The aim is to locate the share of Zn replaced by Mg for which ZnO (zinc blende) has a band gap of 3.702 eV, accurate to 0.100 eV, and GPAW calculations at the PBE0@PBE level serve this purpose. Before these calculations, all structures were relaxed using PBE. Because runs can be performed only at 0, 25, 50, 75 and 100 %, the discussion that follows is confined to these settings.

A calculation at 0 % provides the starting value of 3.088 eV.

A value that is too low at the very end of the range leaves only the settings on one side to be tried, and the search accordingly moved to 50 %, where the result was 4.349 eV.

On a linear estimate the target lies at about 24 %, and at 25 %, the nearest setting available, one obtains 3.729 eV.

This lies within the tolerance, and the search ended there.